Using PBE in VASP, the biaxial strain in the (010) plane is varied until the band gap of Li2HfMoO6 (C2) lies within 0.005 eV of 2.584 eV. The available settings were limited to -2.4, -1.6, -0.8 and 0 %.

The search begins at 0 %, with a result of 2.650 eV. Starting at the edge of the range produced a result that was too high. The search therefore continues on the one remaining side with −1.6 %, for which the calculation gives 2.584 eV. With this value inside the tolerance, the search stops after two runs.